Finding the biaxial strain in the (100) plane that gives RhRu (C2/m) the right density

This search looks for the biaxial strain in the (100) plane that brings the density of RhRu (C2/m) to 12.355 g/cm³, to within 0.030 g/cm³, using PET-MAD-S 1.6 in UPET 0.3.1. Because runs can only be performed at -1.6, -0.8, 0, +0.8 and +1.6 %, the question comes down to choosing among these settings.

At 0 %, the opening run comes out at 12.486 g/cm³. It is known that stretching a crystal usually lowers its density. Since the value found so far is too high, the search shifts accordingly to +1.6 %, where the result is 12.189 g/cm³. A linear estimate from the last two runs points to roughly +0.71 %, so the next run uses the nearest available setting, +0.8 %, and yields 12.336 g/cm³. The result sits close enough to the target to count as a hit, and the search finishes after three runs.